Candidates from crystals of two elements for a required maximum atomic spin moment

Aim: among 10 crystals of two elements, find one with a maximum atomic spin moment of 0.68 μB (tolerance 0.08 μB). Each candidate is calculated in turn with PBE, using CP2K. Structures were relaxed beforehand with LDA.

Density of states near the Fermi level for each candidate, from earlier calculations:

| candidate | DOS within 0.2 eV of the Fermi level (states/eV per atom) |
|---|---|
| Ni2Pt (I4/mmm) | 1.400 |
| Co2Pd (CdI2 type) | 0.782 |
| FeO (rock salt) | 0.565 |
| Fe7Co (Im-3m) | 0.801 |
| MnW3 (R-3m) | 0.768 |
| MnFe3 (P4/mmm) | 0.898 |
| Fe7Ni (C2/m) | 0.964 |
| Fe7Pt (Im-3m) | 0.586 |
| MnPt3 (Cu3Au type) | 0.736 |
| CrSb (NiAs type) | 0.522 |

In earlier results for crystals of two elements, a smaller maximum atomic spin moment was mostly found together with a higher density of states near the Fermi level. This steers the choice.

Run 1: FeO, with a maximum atomic spin moment of 3.74 μB. Since the last result is too high, tried Fe7Ni (a higher density of states near the Fermi level, 0.964 states/eV per atom) and got 2.27 μB. The last two results, joined by a straight line, meet the target at a density of states near the Fermi level of about 1.396 states/eV per atom. Of the remaining crystals, Ni2Pt (1.400 states/eV per atom) is closest. It gives 0.68 μB. This crystal meets the target of 0.68 μB. Search ended after three runs.